## Finding the strain along [1-100] under uniaxial stress that gives ScGa2InO6 (R3) a chosen uniaxial stress

The question is which strain along [1-100] under uniaxial stress gives ScGa2InO6 (R3) a uniaxial stress of -4.14 GPa, with a tolerance of 0.40 GPa. Runs with SevenNet-0 in SevenNet 0.13.0 settle it. Our calculations admit no settings other than -2, -1, +1 and +2 %.

The first run, at -1 %, gives -1.93 GPa. So far the value is too high. Given that more stretching needs more tensile stress, the search turns to -2 %, where the calculation yields -3.90 GPa. Here the result reaches the target of -4.14 GPa within the tolerance, and the search ends.